# Finding a target effective hole mass among crystals that contain nitrogen

The runs below search 11 crystals that contain nitrogen for one whose effective hole mass is 2.6 mₑ, allowing 0.1 mₑ either way. Each run covers one candidate and uses revTPSS in VASP.

The table below lists the band gap of each candidate, taken from earlier calculations.

\begin{tabular}{lrr}
\hline
candidate & structure & band gap (eV) \\
\hline
YAlGaN3 & Imm2 & 1.4 \\
ScBN2 & P3m1 & 2.0 \\
Al2GaN3 & I4/mmm & 2.7 \\
CaZn2N2 & P-3m1 & 0.6 \\
Y2ScAlN4 & P-42m & 0.8 \\
Sc4AlGaN6 & Cmmm & 0.4 \\
InAlN2 & R3m & 0.3 \\
ZrCdN2 & R-3m & 1.7 \\
TaNbN2 & C2 & 0.5 \\
AlN & NiAs type & 4.9 \\
ScAlN2 & P3m1 & 3.1 \\
\hline
\end{tabular}

Within crystals that contain nitrogen, previous results show a link between the two properties: a larger band gap mostly means a larger effective hole mass. The next candidate is chosen with this in mind. The search starts with Sc4AlGaN6, whose effective hole mass turns out to be 0.3 mₑ. That is below the target. The next candidate therefore has a larger band gap: ScAlN2, at 3.1 eV, which gives 2.7 mₑ. With this result the search is complete. It took two runs in total.